Which of 13 crystals that contain indium reaches a maximum zone-centre phonon frequency without LO shift of 310.08 cm⁻¹, to within 20.00 cm⁻¹? Candidates are calculated in turn with SevenNet-l3i5 in SevenNet.

For each candidate, the volume per atom is known from earlier calculations and appears in the following table.

| candidate | volume per atom (Å³) |
|---|---|
| In2SbP (P3m1) | 31.6 |
| In2CO (R-3m) | 14.0 |
| Ga3InAs2N2 (Pm) | 18.2 |
| AlGaIn2P4 (P-4m2) | 23.5 |
| LuAlIn2O6 (R3) | 12.0 |
| LaInAu2O4 (C2/m) | 17.7 |
| Zr2In3Au3 (Amm2) | 20.5 |
| AlGaIn2Se6 (P-6m2) | 25.6 |
| AlInCu2S4 (P-3m1) | 21.1 |
| In3AsP2 (I-4m2) | 27.5 |
| In5Sb4As (R3m) | 35.2 |
| LiInTe2 (R-3m) | 27.8 |
| ScInO3 (R-3) | 12.6 |

For crystals that contain indium, earlier results link a larger volume per atom with a lower maximum zone-centre phonon frequency without LO shift in most cases, which indicates where to look next.

1. The first candidate is ScInO3, with a maximum zone-centre phonon frequency without LO shift of 591.08 cm⁻¹.
2. Since the result exceeds the target, the next choice is In3AsP2, whose volume per atom of 27.5 Å³ is larger. It yields 322.34 cm⁻¹.

This crystal is the one sought, which ends the search after two runs.